Calculations with SevenNet-l3i5 in SevenNet 0.13.0 are used to identify, among 12 crystals of space group P-4m2, a crystal with a maximum zone-centre phonon frequency without LO shift of 539.26 cm⁻¹, within 20.00 cm⁻¹. Candidates are taken one at a time. Values of mean nearest-neighbour distance from earlier calculations are available for all candidates and are given below.

| candidate | mean nearest-neighbour distance (Å) |
|---|---|
| In4AsP3 | 2.60 |
| LaNbO4 | 2.18 |
| GeSnC14 | 1.67 |
| GaAlP2 | 2.38 |
| GaAlN2 | 1.92 |
| GaAlAs2 | 2.49 |
| Gd2O3 | 2.32 |
| In3AgP2Te2 | 2.68 |
| NbVO4 | 2.02 |
| MnFeCo3Ni3 | 2.47 |
| Zn3Sn2PbP6 | 2.45 |
| GaAlSb2 | 2.68 |

Previous results for crystals of space group P-4m2 show mean nearest-neighbour distance and maximum zone-centre phonon frequency without LO shift varying in opposite directions in most cases, those with a larger mean nearest-neighbour distance having a lower maximum zone-centre phonon frequency without LO shift. This was used to direct the search. The first calculation, for LaNbO4, yields a maximum zone-centre phonon frequency without LO shift of 615.10 cm⁻¹. This result is too high, so a crystal with a larger mean nearest-neighbour distance is taken next: Gd2O3, with 2.32 Å. It gives 528.13 cm⁻¹. Its value lies within the tolerance, and it is thus the crystal sought.